## Finding the strain along [100] under uniaxial stress at which Ge4PbO9 (C2) reaches the wanted density

Goal: the strain along [100] under uniaxial stress at which the density of Ge4PbO9 (C2) reaches 5.90 g/cm³, within 0.01 g/cm³. Calculations with PET-MAD-S 1.6 in UPET answer this. At present, runs can be done only at 0, +1.2, +2.4 and +3.6 %.

We start at 0 % and obtain 5.97 g/cm³.

So far the result is too high, and stretching a crystal usually lowers its density. The search therefore moves to +2.4 %, giving 5.90 g/cm³.

The target, 5.90 g/cm³, is met within tolerance. Search complete.